# Band gap of Ca2GeO4 (I4/mmm) and the biaxial strain in the (001) plane required for a given value

The band gap of Ca2GeO4 (I4/mmm) is to be brought to 5.22 eV, within 0.02 eV, by adjusting the biaxial strain in the (001) plane. Each run is an HSE06 calculation in VASP. Only the settings -1.5, -0.75, 0, +0.75 and +1.5 % may be used for the runs.

Starting at 0 %, one obtains 5.10 eV. With the value too low and only one run available, the direction is unknown, and a second run at +1.5 % returns 4.90 eV. Drawing a straight line through the two latest results gives roughly -0.90 %. The run is made at -0.75 %, the nearest available, and returns 5.21 eV. The result meets the target within the tolerance, and the search stops here, after three runs.

Table of runs, in order of execution:

\begin{tabular}{lr}
\hline
strain (\%) & band gap (eV) \\
\hline
0 & 5.10 \\
1.5 & 4.90 \\
-0.75 & 5.21 \\
\hline
\end{tabular}